Aim: find the biaxial strain in the (0001) plane at which CeB3C3 (R3m) has a mean nearest-neighbour distance of 1.681 Å, within 0.001 Å. Method: PBEsol, run in the unnamed code. Runs are possible only at -3, -1.5, 0, +1.5 and +3 %.

The first run, at +1.5 %, gives 1.674 Å. +3 % is tried next because the value so far is too low and stretching a crystal usually moves its atoms apart. The result is 1.681 Å. That is within the tolerance, so the search ends here.